### Matching a wanted minimum direct gap within crystals that contain aluminium

The task is to find a minimum direct gap of 1.2 eV, within 0.1 eV, among 14 crystals that contain aluminium. Candidates are calculated one at a time using LDA in CP2K 2026.2.

Earlier calculations give the mean nearest-neighbour distance of each candidate:

| candidate | structure | mean nearest-neighbour distance (Å) |
|---|---|---|
| ScAl2InO6 | Cm | 1.881 |
| Al5Ga3As8 | P3m1 | 2.434 |
| AlB2AsP2 | I-4m2 | 2.066 |
| Al2GaB3N6 | Amm2 | 1.647 |
| Al4SbAs3 | P3m1 | 2.465 |
| AlGa6Sb7 | Imm2 | 2.623 |
| YAl2GaN4 | P-42m | 1.954 |
| AlGa2N3 | Immm | 2.053 |
| Al4As3P | P3m1 | 2.403 |
| Al6AsP5 | P3m1 | 2.356 |
| AlCuO2 | R-3m | 1.858 |
| Al3AsP2 | Pmn2_1 | 2.363 |
| AlBP2 | Amm2 | 1.976 |
| Al4AsP3 | P3m1 | 2.365 |

For crystals that contain aluminium, earlier results link a larger mean nearest-neighbour distance to a smaller minimum direct gap in most cases. Candidates are picked with this in mind.

Starting with Al6AsP5, we obtain 2.2 eV. The result exceeds the target. We move to a larger mean nearest-neighbour distance and take AlGa6Sb7 (2.623 Å), which yields 0.3 eV. From the last two results, a linear estimate points to a mean nearest-neighbour distance of roughly 2.497 Å. Among those left, Al4SbAs3 is closest with 2.465 Å. It returns 0.7 eV. A straight line through the last two results puts the target at a mean nearest-neighbour distance of about 2.267 Å. Of the remaining candidates, Al3AsP2 comes nearest (2.363 Å), and it gives 1.2 eV. That meets the target of 1.2 eV within the tolerance. The search ends here, after four runs.